At which pressure does HfPbSO2 (P4/mmm) reach a band gap of 1.286 eV, within 0.005 eV? We settle this with PBEsol calculations done in VASP 6.6.1. The calculations can be done at 0, 2.5, 5, 7.5 and 10 GPa and at no other settings.

The search begins at 10 GPa, with a result of 1.203 eV. The first run already used the setting at the end of the range, and its value came out too low. Only settings on one side remain, so the next run used 5 GPa, which gave 1.271 eV. The direction was right, but the step was too short. At 2.5 GPa, further along, the result is 1.298 eV. Settings 2.5 GPa and 5 GPa sit next to each other and their results enclose the target of 1.286 eV. Neither is close enough to count. The nearer one is 2.5 GPa, which gave 1.298 eV. Drawing a straight line between the two results, the target would be met at roughly 3.6 GPa.

Here is the full list of runs described in this section, in the order in which they were carried out.

| pressure (GPa) | band gap (eV) |
|---|---|
| 10 | 1.203 |
| 5 | 1.271 |
| 2.5 | 1.298 |